# The thickness of a film with (11-20) faces at which GaAlAs2 (R3m) reaches a given ionisation energy

Target: an ionisation energy of 5.017 eV for GaAlAs2 (R3m), within 0.003 eV. Variable: thickness of a film with (11-20) faces. Method: PBE+D3(BJ) in SIESTA 5.4.2. The geometries come from an earlier relaxation with r2SCAN. Runs can be made only at 6.1, 8.1, 10.1 and 12.2 Å. Settings in between cannot be run.

A first calculation at 8.1 Å yields 5.061 eV. This is too high. One run does not show the direction. A second run at 12.2 Å gives 5.012 eV. Between 8.1 Å and 12.2 Å the value crosses the target. The run at 10.1 Å gives 5.019 eV. That meets the tolerance, and the search stops after three runs.